Calculations with PET-OMat-S in UPET were run for HfN (NiAs type) to find the biaxial strain in the (0001) plane giving a mean nearest-neighbour distance of 2.2674 Å, within 0.0010 Å. The available settings were -1, -0.5, 0, +0.5 and +1 %, and no runs were made at other values.

Starting at 0 %, the calculation returned 2.2726 Å. The result was too high, and it is known that stretching a crystal usually moves its atoms apart. The search therefore moved to -1 %, which gave 2.2624 Å. A linear estimate from the last two runs put the target at about -0.51 %, so we ran at -0.5 %, the closest setting available. It gave 2.2674 Å. This was within the tolerance, and the search ended there.